**Worked example: choosing among crystals of space group Cm by mean nearest-neighbour distance**

Consider 13 crystals of space group Cm. Using r2SCAN in VASP, we calculate the mean nearest-neighbour distance candidate by candidate until one reaches 2.1748 Å within 0.0500 Å.

Before any calculation, the mean atomic mass of all candidates is known. It is listed below.

```json
[
  {"candidate": "Si5Ge6Pb", "mean atomic mass (u)": 65.3},
  {"candidate": "Si2GeSnC", "mean atomic mass (u)": 51.9},
  {"candidate": "Si13Ge", "mean atomic mass (u)": 31.3},
  {"candidate": "AlB3PN3", "mean atomic mass (u)": 16.6},
  {"candidate": "W4MoN5", "mean atomic mass (u)": 90.1},
  {"candidate": "Ta5NbC2N4", "mean atomic mass (u)": 89.8},
  {"candidate": "AlGaAsP", "mean atomic mass (u)": 50.7},
  {"candidate": "Cu6SeS5", "mean atomic mass (u)": 51.7},
  {"candidate": "ZrSi2SnSO7", "mean atomic mass (u)": 34.2},
  {"candidate": "Si2Ge9Sn", "mean atomic mass (u)": 69.0},
  {"candidate": "NaLiY2Te4", "mean atomic mass (u)": 89.8},
  {"candidate": "Ta2O5", "mean atomic mass (u)": 63.1},
  {"candidate": "Cs4Te5Se", "mean atomic mass (u)": 124.9}
]
```

For crystals of space group Cm, earlier results indicate that mean atomic mass and mean nearest-neighbour distance mostly rise together: those with a higher mean atomic mass tend to have a larger mean nearest-neighbour distance. We let this steer the search. For Si2Ge9Sn, our first candidate, the result is 2.4411 Å. The value lies above the target, so the next candidate should have a lower mean atomic mass. We take Cu6SeS5, with 51.7 u, and obtain 2.2152 Å. This crystal is therefore the one we were looking for.